At which pressure does the density of GeSnO4 (Cmmm) come to 6.698 g/cm³, within 0.010 g/cm³? Calculations with PBEsol, carried out in GPAW, are used to answer this. Only the settings 0, 2.5, 5 and 7.5 GPa are available for the runs.

The first run, at 2.5 GPa, gives 6.632 g/cm³. It is known that pressure raises the density. As the value so far is too low, the next setting lies on the side this indicates, and the run at 5 GPa gives 6.704 g/cm³. This result is acceptable within the tolerance, which ends the search.